## Going through crystals that contain iodine for one with the wanted formation energy

This search goes through 12 crystals that contain iodine looking for a formation energy of -2.2943 eV/atom (tolerance 0.0600 eV/atom). Each candidate is calculated on its own, using r2SCAN in VASP 6.6.1. Each candidate's volume per atom is known from previous calculations and listed below.

| candidate | structure | volume per atom (Å³) |
|---|---|---|
| LiAgBi2I8 | C2/m | 39.70 |
| K2GeSnI6 | Pm | 43.82 |
| Sr2IBr2Cl | P3m1 | 46.86 |
| KLiSn4I10 | I422 | 38.72 |
| K2PbIF6 | Fm-3m | 24.23 |
| Cd2CuAg3I8 | C2 | 37.09 |
| NaIO4 | I4_1/a | 13.78 |
| Rb2SnI4BrCl | I4mm | 40.54 |
| Zn6P3IBr2 | P31m | 24.83 |
| CsVI3 | P6_3/mmc | 40.59 |
| CsSnIBr2 | P4/mmm | 42.78 |
| Cs2AlAuI6 | P4/mmm | 39.77 |

The choice is guided by earlier results for crystals that contain iodine, where a larger volume per atom mostly came with a lower formation energy. We started with KLiSn4I10. Its formation energy comes out at -0.8678 eV/atom. Too high, so we chose Sr2IBr2Cl, with a larger volume per atom of 46.86 Å³. It gives -2.2787 eV/atom. That settles it: this is the crystal we were looking for.